At which biaxial strain in the (0001) plane does Si3Sn5 (P3m1) attain an in-plane stress of -1.11 GPa within 0.10 GPa? I address this question with GFN1-xTB in tblite. For this question I was limited to -1.5, -0.75, +0.75 and +1.5 %.

At -0.75 %, the first calculation yields -0.58 GPa.

At this point my result was too high. It is known that more stretching needs more tensile stress, so the next setting I chose was -1.5 %, and it yielded -1.11 GPa. This matches the target of -1.11 GPa within the tolerance, so I stopped the search after two runs.